Using r2SCAN in GPAW 26.7.0, we searched for the pressure giving a minimum direct gap of 4.304 eV for LaScO3 (P3m1), to within 0.020 eV. The available runs covered 0, 4, 8 and 16 GPa and no other settings.

At 0 GPa, the first result was 4.170 eV. Because the first run, at an extreme setting, already gave a value that was too low, the search could only move in one direction. 8 GPa came next and gave 4.386 eV. From a straight line through the last two points, the target lay at about 5.0 GPa. The run at 4 GPa, the nearest setting, gave 4.292 eV. That result lay close enough to the target of 4.304 eV, so no further runs were made.

The runs are listed below in the order in which they were done.

| pressure (GPa) | minimum direct gap (eV) |
|---|---|
| 0 | 4.170 |
| 8 | 4.386 |
| 4 | 4.292 |